This entry seeks, among 16 crystals that contain magnesium, one with a minimum direct gap of 0.898 eV, within 0.200 eV. The minimum direct gap is calculated for one candidate at a time with GLLB-SC in GPAW. The geometries used here come from an earlier relaxation with r2SCAN.

The table lists the candidates with their known mean atomic masses.

\begin{tabular}{lrr}
\hline
candidate & structure & mean atomic mass (u) \\
\hline
MgO & P4\_2/mnm & 20.15 \\
Mg2Cd4Se3S3 & P3m1 & 69.28 \\
Mg3HgSe2S2 & Cm & 61.95 \\
Mg2PCl & P-6m2 & 28.76 \\
Mg2TiGeO6 & R3 & 26.51 \\
Mg2Cd3Hg3Te8 & P222 & 125.53 \\
Mg2TeSe & R-3m & 63.80 \\
BaMgBr2F2 & Cm & 59.91 \\
MgScS2I & I-4m2 & 52.06 \\
MgZnCd2Te4 & Pm & 103.11 \\
MgCdHgS3 & P3m1 & 72.25 \\
SrMg2AsP & P3m1 & 48.43 \\
Mg2ZnCdSeS3 & Cm & 50.19 \\
MgCdHg2Te4 & Pmm2 & 131.04 \\
Mg3Zn3Cd2S8 & Cmm2 & 46.90 \\
MgZn3F8 & Immm & 31.04 \\
\hline
\end{tabular}

Earlier results for crystals that contain magnesium show that those with a higher mean atomic mass mostly have a smaller minimum direct gap. This guides the choice among the candidates.

A first calculation, for MgCdHgS3, yields 1.819 eV. Since the result exceeds the target, MgZnCd2Te4 follows, its mean atomic mass being higher at 103.11 u. The result is 1.800 eV. With the result too high, Mg2Cd3Hg3Te8 is chosen for its higher mean atomic mass of 125.53 u. It returns 1.113 eV. Too high a value calls for a higher mean atomic mass. The candidate MgCdHg2Te4, with 131.04 u, is calculated next and gives 0.804 eV. That value meets the target of 0.898 eV, so this crystal is the one looked for.